## NaAuC2N2 (R-3): reaching a target mean nearest-neighbour distance by varying the pressure

We want to find the pressure at which the mean nearest-neighbour distance of NaAuC2N2 (R-3) reaches 1.5139 Å, within 0.0020 Å. To answer this, we run SevenNet-l3i5 calculations in SevenNet 0.13.0. For this question, results are available only for 0, 2.5, 5, 7.5 and 10 GPa.

Our starting point is 0 GPa. There the result is 1.5404 Å. The result is too high. Physics helps with the next choice here: pressure usually brings the atoms closer together. Following this, we move to 5 GPa, which gives 1.5129 Å. Since this falls within the tolerance, the search ends after two runs.